The task: find the share of In replaced by Al at which InO (I4/mmm) has a lattice parameter a of 3.7803 Å, give or take 0.0200 Å. Each trial is a PBEsol calculation run in VASP. Only the settings 0, 25, 50, 75 and 100 % are open to us, so we work with these.

Run one is at 0 % and yields 3.9163 Å. We began at one end of the range and got a value above the target. The search can only continue in one direction now. Trying 50 % gives 3.6395 Å. A straight line through the last two runs reaches the target at about 25 %. The nearest available setting is 25 %, and it gives 3.7938 Å. This is within the tolerance, so the search ends here.

All of the runs so far are collected in the following table, listed in the order they were made.

```
share replaced (%)   a (Å)
0                   3.9163
50                  3.6395
25                  3.7938
```